This page records a search for the biaxial strain in the (001) plane that brings the strain normal to the plane of ZrS3 (P2_1/m) to −1.1 % (tolerance 0.1 %), using MACE-MPA-0+D3(BJ) as implemented in MACE 0.3.16. Calculations are available only at -2, -1, +1 and +2 %.

Starting at −1 %, the calculation returns 0.6 %. So far the value is too high. It is known that a crystal that is stretched in a plane usually gets thinner across it. The search therefore continues with +2 %, and the result is −1.1 %. As this lies within the tolerance around the target value, −1.1 %, the search stops here after two runs.